## Which of the crystals that contain iron has the density we are after?

Here the goal is a density of 6.88 g/cm³, to within 0.10 g/cm³, and the candidates are 9 crystals that contain iron. Using PBE in Quantum ESPRESSO 7.5, we calculate them one at a time. The mean atomic mass of every candidate is already known:

| candidate | structure | mean atomic mass (u) |
|---|---|---|
| YFeO3 | R-3c | 38.5 |
| Fe6Co | C2/m | 56.3 |
| NbFeSb | half-Heusler | 90.2 |
| Sr2ZrFeO6 | Fm-3m | 41.8 |
| Ba2ZrFeO6 | Fm-3m | 51.8 |
| Zr4Fe3Mo5 | C2/m | 84.3 |
| LaFeO3 | cubic perovskite | 48.6 |
| Sc5FeSb3 | P6_3/mcm | 71.8 |
| Fe2TeSe | P-6m2 | 79.6 |

Past results for crystals that contain iron point the way, since a higher mean atomic mass in these crystals has mostly come with a higher density. Sr2ZrFeO6 goes first, and its density comes out at 5.57 g/cm³. That is too low, so the next pick has a higher mean atomic mass: Fe6Co, at 56.3 u. It gives 8.07 g/cm³. The linear estimate from the last two results is a mean atomic mass of about 49.4 u. That makes LaFeO3, with 48.6 u, the nearest remaining match, and it gives 6.93 g/cm³. So this is the crystal we set out to find, and it took three runs to get there.